For NbP (I4_1md), the biaxial strain in the (001) plane is sought at which its strain normal to the plane comes to 2.1 %, within 0.2 %, by means of PBE calculations performed with GPAW 26.7.0. Calculations are available only at -2, -1, +1 and +2 %, so the answer can be given only in terms of these settings.

A first calculation at +1 % gives a value of -0.9 %. The present value is too low. Given that a crystal that is stretched in a plane usually gets thinner across it, the appropriate step is towards -1 %, and the run at that setting returned 0.9 %. A linear estimate based on the last two runs puts the target near -2.3 %. Since the closest setting available is -2 %, the run is made there, with a result of 2.1 %. This lies within the tolerance of the target, and the search therefore ends here.

The complete sequence of runs set out above is given in the table below, from the first calculation to the last.

| strain (%) | normal strain (%) |
|---|---|
| 1 | -0.9 |
| -1 | 0.9 |
| -2 | 2.1 |